To identify which of 11 films that contain selenium has an ionisation energy of 4.61 eV, within 0.06 eV, candidates are calculated singly with r2SCAN in VASP.

The band gap of each candidate is known from earlier calculations and is listed below.

\begin{tabular}{lrrr}
\hline
candidate & crystal structure & film & band gap (eV) \\
\hline
SnPb2Se3(100) & Immm & 8.5 Å & 1.17 \\
CdHg2Te2Se(11-20) & P3m1 & 6.9 Å & 1.26 \\
Cu2SiSeS2(010) & Imm2 & 11.0 Å & 0.63 \\
BeSe(110) & zinc blende & 3.7 Å & 4.04 \\
CdSe(10-10) & wurtzite & 3.8 Å & 2.12 \\
Na2Se(110) & antifluorite & 19.3 Å & 2.53 \\
MgSe(001) & rock salt & 13.6 Å & 2.46 \\
GeSnTeSe(11-20) & R3m & 6.3 Å & 0.74 \\
Ge2SnTe2Se(11-20) & P3m1 & 4.2 Å & 1.08 \\
Cd3SeS2(010) & Imm2 & 18.8 Å & 1.54 \\
RbBSe3(001) & P2\_1/c & 5.9 Å & 1.87 \\
\hline
\end{tabular}

In earlier results for films that contain selenium, the ionisation energy is mostly higher when the band gap is larger. This relation is used to select the next candidate.

For BeSe(110), the first candidate, the ionisation energy comes out as 6.64 eV. With the result too high, the search turns to a smaller band gap. Ge2SnTe2Se(11-20), with 1.08 eV, gives 5.00 eV. Since the value exceeds the target, a crystal with a smaller band gap is chosen next. This is Cu2SiSeS2(010), at 0.63 eV, which gives 4.64 eV. The search ends here, since this crystal meets the target within the tolerance.